Setting the minimum direct gap of SiS2 (I-42d) by varying the thickness of a film with (110) faces

At which thickness of a film with (110) faces does the minimum direct gap of SiS2 (I-42d) come to 2.322 eV, within 0.010 eV? This question is answered here with PBEsol calculations in GPAW 26.7.0. Before these calculations, the structures of the crystals had been relaxed with a different method, LDA. Only the settings 5.7, 9.5, 13.3 and 17.1 Å were available for the runs.

Starting at 13.3 Å, the calculation returns 2.380 eV.

This value is higher than the target, and to find out which way to go a second run was made at 5.7 Å, which gives 2.138 eV.

Because the target falls between the values at 5.7 Å and 13.3 Å, I ran the next calculation at 9.5 Å, in between, and obtained 2.320 eV.

This is close enough to the target of 2.322 eV, so the search ended after three runs.